Among 11 sheets that contain sulfur, we look for one whose interlayer binding energy comes to 0.185 J/m², with a tolerance of 0.006 J/m². We compute the interlayer binding energy candidate by candidate, using PBE+D3(BJ) in Quantum ESPRESSO. Each candidate's layer spacing is known from earlier calculations. The values are as follows.

```
candidate                        form  layer spacing (Å)
Bi2Se2S          parallel, Se over Bi               9.70
BeSiCS          turned 180°, S over C               6.55
SnS2            turned 180°, S over S               6.61
In2SeS            parallel, S over Se               8.94
Bi2S3             parallel, S over Bi               9.35
GaInSeS       turned 180°, Se over Ga               8.10
Al2SeS     parallel, Se over a hollow               8.00
B2TeS2          turned 180°, S over B               9.62
GaInS2      parallel, S over a hollow               7.89
Ga2SeS            parallel, S over Se               8.45
InS         parallel, S over a hollow               8.06
```

Earlier results show a trend for sheets that contain sulfur. When their layer spacing is larger, their interlayer binding energy is mostly higher as well, so I let this guide the choice.

Our first calculation treats InS and gives an interlayer binding energy of 0.286 J/m². To bring the result down, we look for a crystal with a smaller layer spacing. SnS2, at 6.61 Å, gives 0.185 J/m². The search stops here, after two runs, because this crystal meets the target closely enough.